This record follows a search for the thickness of a film with (11-20) faces that brings the band gap of Li2HCl (R-3m) to 4.733 eV, within 0.020 eV. All runs used HSE06@PBE in GPAW. All crystal structures were first relaxed with PBEsol, and the calculations were then done on those structures. Calculations are available only at the following settings: 5, 8.3, 11.6 and 15 Å.

We start at 11.6 Å, which gives 4.639 eV.

This value is too low. With only one run we cannot tell in which direction to move, so we try 5 Å next and get 4.340 eV.

That moved away from the target, so we turn around and try 15 Å, which gives 4.730 eV.

With this result the target of 4.733 eV is met, and the search ends.